Shear modulus across crystals of space group Immm: searching for a target value

We have 10 crystals of space group Immm and want the one whose shear modulus is 142.2 GPa, give or take 4.0 GPa. Each candidate is calculated separately with PET-OMat-S in UPET. The mean nearest-neighbour distance of every candidate is available from previous calculations, listed below.

```
candidate,mean nearest-neighbour distance (Å)
Zr2VCN2,2.218
MnFeNi5Pt,2.513
Ni4Pd,2.467
Pt4Ru,2.734
CoW3Si8,2.549
Al3CoNiRh,2.498
Fe3Co,2.459
Mg2ZnTeSe2,2.743
Hf2InN3,2.280
MgScB4,2.021
```

For crystals of space group Immm, previous results suggest that the mean nearest-neighbour distance and the shear modulus tend to move in opposite directions. So a candidate with a larger mean nearest-neighbour distance is likely to have a lower shear modulus.

The first candidate is Al3CoNiRh, and its shear modulus comes out at 51.8 GPa. We are below the target, so I chose MgScB4, which has a smaller mean nearest-neighbour distance (2.021 Å). The calculation gives 165.4 GPa. The result is above the target, so I moved to a crystal with a larger mean nearest-neighbour distance, namely Zr2VCN2 (2.218 Å). That gives 144.4 GPa. So this crystal is the one, found after three runs.